Aim: find the biaxial strain in the (001) plane at which ScGa3O6 (Cm) has a band gap of 2.730 eV, within 0.009 eV, using PBEsol in VASP. The only available settings are 0, +1, +2 and +3 %.

At +3 %, the first run gives 2.561 eV. The opening run took the outermost setting and fell short of the target. This leaves a single direction open. Moving to +2 % gives 2.647 eV. Drawing a straight line through the last two results puts the target near +1.0 %. The closest available setting is +1 %, which gives 2.732 eV. This is within tolerance of the target, so the search ends.

Below are all runs from this page, in the order they were made.

```
strain (%)  band gap (eV)
3                   2.561
2                   2.647
1                   2.732
```